Screening of crystals that contain platinum for a target density

Among 11 crystals that contain platinum, a crystal with a density of 16.4 g/cm³, within 0.3 g/cm³, is sought. Candidates are calculated one after the other with SevenNet-l3i5 in SevenNet. The table below lists the known mean atomic mass of each candidate.

| candidate | structure | mean atomic mass (u) |
|---|---|---|
| InPt5As | P4/mmm | 166 |
| Pd5PtSn8 | P2/m | 120 |
| MnFe2Pd5Pt4 | Pmmm | 123 |
| Al7Co3Ni2Pt2 | P2/m | 62 |
| Al2NiPt | P4/mmm | 77 |
| Ti2Al9NiPt3 | R3 | 66 |
| AuPt | R-3m | 196 |
| Pt4Si3Ge | Pmn2_1 | 117 |
| MnNi6Pt | P4/mmm | 75 |
| MnFeNiPt | Pmmm | 91 |
| Pt3IrSi4 | Pm | 111 |

In choosing candidates, use is made of earlier results for crystals that contain platinum, in which a higher density was mostly found where the mean atomic mass was higher. A first calculation was made for Pt4Si3Ge, giving 12.3 g/cm³. Since the result was too low, InPt5As was chosen next for its higher mean atomic mass of 166 u. A value of 16.4 g/cm³ was obtained. The target of 16.4 g/cm³ is met by this crystal, so the search is ended here.